## Tuning the mean nearest-neighbour distance of Ge3C (P3m1) by pressure

This section determines, by MACE-MPA-0 calculations in MACE, the pressure for which the mean nearest-neighbour distance of Ge3C (P3m1) is 2.145 Å, within 0.002 Å. The setting can take only the values 0, 4, 8 and 12 GPa, and no others are available for calculation.

A first calculation at 12 GPa gives a value of 2.104 Å. At this stage the result was too low. It is known that pressure usually brings the atoms closer together. Accordingly, the search moved to 8 GPa, where the calculated value was 2.113 Å. The previous step fell short of the target in the correct direction. A run further on, at 4 GPa, yields 2.126 Å. A straight line through the last two runs reaches the target at about −1.8 GPa. The nearest available setting, 0 GPa, gives 2.144 Å. This satisfies the tolerance. In total the search comprised four runs.